A target surface energy among films with (010) faces

Which of 9 films with (010) faces has a surface energy of 0.856 J/m², within 0.010 J/m²? The surface energy is calculated for one candidate at a time, with Stillinger-Weber in LAMMPS. The table lists the candidates with their mean nearest-neighbour distance. The values come from earlier calculations.

| candidate | crystal structure | film | mean nearest-neighbour distance (Å) |
|---|---|---|---|
| Zn5Te4Se(010) | Cm | 8.5 Å | 2.5685 |
| Cd3SeS2(010) | Imm2 | 6.3 Å | 2.5416 |
| Hg3SeS2(010) | Cm | 19.0 Å | 2.5516 |
| Cd4SeS3(010) | Cm | 10.6 Å | 2.5371 |
| Cd5HgTe3Se3(010) | Cm | 6.7 Å | 2.6673 |
| Zn6Se5S(010) | Cm | 6.0 Å | 2.4158 |
| ZnCd2SeS2(010) | Imm2 | 12.1 Å | 2.4383 |
| Cd3Te2Se(010) | Imm2 | 6.9 Å | 2.6893 |
| Zn2Cd3TeSe4(010) | Cm | 8.6 Å | 2.5401 |

For films with (010) faces, earlier results link a larger mean nearest-neighbour distance with a lower surface energy in most cases. The choice of the next candidate followed this rule.

The search starts with Zn2Cd3TeSe4(010). The result is 0.783 J/m².

This falls short of the target. ZnCd2SeS2(010) is chosen next, since its mean nearest-neighbour distance of 2.4383 Å is smaller. The result is 0.929 J/m².

The value is too high. The search moves to a larger mean nearest-neighbour distance. Cd4SeS3(010), with 2.5371 Å, gives 0.876 J/m².

Of the values computed in three runs, the one for Cd4SeS3(010) (0.876 J/m²) came closest. By those results and the search rule, the wanted crystal should have a mean nearest-neighbour distance between 2.5371 Å and 2.5401 Å. No untried candidate falls there, so the search ends without a result.